The mean nearest-neighbour distance of Al2CuRh (Heusler) should come to 2.5836 Å, within 0.0020 Å. I searched for the shear strain between [001] and [110] that does this, using PBE in Quantum ESPRESSO. We can only run it at 0, +1.12, +2.25 and +3.38 %.

At 0 %, the result was 2.5977 Å.

The value from the first run was too high, and that run already used an extreme setting. So the search can only go one way. +2.25 % comes next and gives 2.5691 Å.

A linear estimate from the last two runs puts the target near +1.1 %. I used +1.12 %, the closest setting available. The result was 2.5838 Å.

This lies within the tolerance of the target. The search took three runs.

Here are all the runs, in the order I made them.

| strain (%) | mean nearest-neighbour distance (Å) |
|---|---|
| 0 | 2.5977 |
| 2.25 | 2.5691 |
| 1.12 | 2.5838 |